The question is which of 8 crystals that contain sulfur has a refractive index of 2.26, within 0.02. The refractive index was calculated for one candidate at a time, with PBEsol in the unnamed plane-wave code. Listed here is the band gap of each candidate, as obtained in earlier calculations.

```
candidate,band gap (eV)
LiInS2 (I-42d),2.2
LiGaSeS (I2_12_12_1),2.5
La4C4SO3 (Cm),2.4
Ge2SeS3 (C2),2.0
MgCd3S4 (I-42m),1.6
LiYS2 (I-42d),2.8
ThNaCuS3 (Cmcm),1.8
Li2Al2SeS3 (C2),3.2
```

Earlier results for crystals that contain sulfur show that those with a larger band gap mostly have a lower refractive index, and this is used to guide the choice of candidates.

1. For the first candidate, LiYS2, the refractive index comes out as 2.11.
2. The value is too low. Moving to a smaller band gap, the next candidate was La4C4SO3, with 2.4 eV, and it gave 2.28.

This crystal is therefore the one that was sought.